## RbCdSb (P4/nmm): finding the biaxial strain in the (001) plane that gives a chosen density

The question is which biaxial strain in the (001) plane gives RbCdSb (P4/nmm) a density of 5.155 g/cm³, to within 0.010 g/cm³. I answered it with r2SCAN calculations in GPAW 26.7.0. Runs are only available at -1.2, 0, +1.2 and +2.4 %.

At +1.2 % the result is 5.079 g/cm³. So far the result is too low. Because stretching a crystal usually lowers its density, the setting moves to 0 %, which gives 5.149 g/cm³. This is within the tolerance, and the search is done.